At what strain along [1-100] under uniaxial stress does the transverse strain of MnNiGe (P6_3/mmc) reach 0.96 %, to within 0.09 %? We answer this with MACE-MPA-0 calculations in MACE. Since calculations could be done at -3, -1.5, +1.5 and +3 % only, the question must be answered among these values.

The search opens with a run at −1.5 %, which gives 0.47 %. At present the result is too low. We know that a crystal that is stretched in one direction usually shrinks across it, and this points towards −3 %. That setting gives 0.95 %. Since this is within the tolerance of the target value, the search is complete after two runs.